For S (R-3), the pressure is sought at which the density comes to 2.9 g/cm³, with a tolerance of 0.1 g/cm³. Each run uses HSE06+D3 as implemented in VASP. The available runs are restricted to the settings 0, 2, 4 and 8 GPa.

The first run, at 0 GPa, gives 2.0 g/cm³. As the current value is too low and pressure raises the density, the search moves to 2 GPa. The result there is 2.5 g/cm³. The last two results, joined by a straight line, reach the target at roughly 3.6 GPa. At 4 GPa, the nearest available setting, the result is 2.7 g/cm³. The last step moved in the right direction but not far enough. The next run, at 8 GPa, goes further and gives 3.0 g/cm³. With this result the target of 2.9 g/cm³ is met within the tolerance, and the search ends. The setting for exactly 2.9 g/cm³, interpolated between the runs, is about 6.67 GPa.

Listed in chronological order, the runs were as follows.

\begin{tabular}{lr}
\hline
pressure (GPa) & density (g/cm³) \\
\hline
0 & 2.0 \\
2 & 2.5 \\
4 & 2.7 \\
8 & 3.0 \\
\hline
\end{tabular}